Among 9 films that contain indium, one with a surface energy of 0.36 J/m², within 0.01 J/m², was sought. Each candidate was calculated in turn with SevenNet-l3i5 in SevenNet 0.13.0.

Earlier calculations had already given the mean nearest-neighbour distance for every candidate, as shown in the following table.

```
candidate          crystal structure    film  mean nearest-neighbour distance (Å)
In2SbAs(100)                   P-4m2   6.8 Å                               2.7558
Ga5InAs6(10-10)                 P31m  12.1 Å                               2.4735
In3Sb2As(11-20)                 P3m1   9.0 Å                               2.7750
AlInAs2(10-10)                 P-3m1  13.3 Å                               2.6357
AlInCu2O4(10-10)               P-3m1   5.4 Å                               1.8852
In2Pt(111)              antifluorite   7.5 Å                               2.7803
LuInO3(0001)                     R-3   9.8 Å                               2.1182
Al2In3Sb3As2(100)               Imm2   8.9 Å                               2.6635
Ga2InAsP2(010)                    Cm   4.0 Å                               2.3814
```

In earlier results for films that contain indium, those with a larger mean nearest-neighbour distance mostly had a lower surface energy, and this trend guided the search.

The first calculation, for Ga5InAs6(10-10), gave a surface energy of 0.47 J/m². The value exceeded the target, so the search moved to a larger mean nearest-neighbour distance, taking AlInAs2(10-10) (2.6357 Å). It gave 0.42 J/m². To bring the value down, a larger mean nearest-neighbour distance was needed. Al2In3Sb3As2(100), with a mean nearest-neighbour distance of 2.6635 Å, came next and gave 0.39 J/m². Since the value was too high, In2SbAs(100) was calculated next, as its mean nearest-neighbour distance of 2.7558 Å was larger. The result was 0.36 J/m². This crystal satisfied the target within the tolerance, and no further candidates were checked.